## Finding the biaxial strain in the (001) plane that gives Co3Ir (Pmm2) the wanted mean nearest-neighbour distance

Goal: find the biaxial strain in the (001) plane that brings the mean nearest-neighbour distance of Co3Ir (Pmm2) to 2.4832 Å within 0.0010 Å, using SevenNet-0 calculations in SevenNet. The settings open to me are 0, +1, +2 and +3 %. Nothing in between can be run.

A first calculation at 0 % yields 2.4995 Å.
The first run was at the end of the setting range, and its value was too high. With only one direction left, I moved to +2 %, which gave 2.4826 Å.
That meets the target within tolerance. I ended the search after two runs.